To find which of 11 crystals with the cubic Laves structure came to a density of states near the Fermi level of 0.477 states/eV per atom, within 0.030 states/eV per atom, candidates were calculated singly in VASP 6.6.1 with PBE. The following table lists the volume per atom of every candidate, as obtained in earlier calculations.

```
candidate  volume per atom (Å³)
CaIr2                    18.162
NbCo2                    12.634
ScAl2                    18.199
Cd2Bi                    26.068
LuNi2                    14.856
LiPt2                    17.108
SrIr2                    19.406
HfMo2                    18.060
NbRu2                    15.622
SrAl2                    23.757
ZrIr2                    17.051
```

For crystals with the cubic Laves structure, earlier results indicated that the density of states near the Fermi level was mostly lower where the volume per atom was larger. This rule guided the search.

The search began with ScAl2, which gave 0.608 states/eV per atom.

To bring the value down, SrIr2 was calculated next, its volume per atom being 19.406 Å³ and thus larger. The result was 1.064 states/eV per atom.

Against expectation, SrIr2 moved the result away from the target, showing that the volume per atom did not settle the matter. A candidate with a larger volume per atom was needed because the result was too high. Cd2Bi, with 26.068 Å³, gave 0.471 states/eV per atom.

The search ended here, since this was the crystal that had been sought.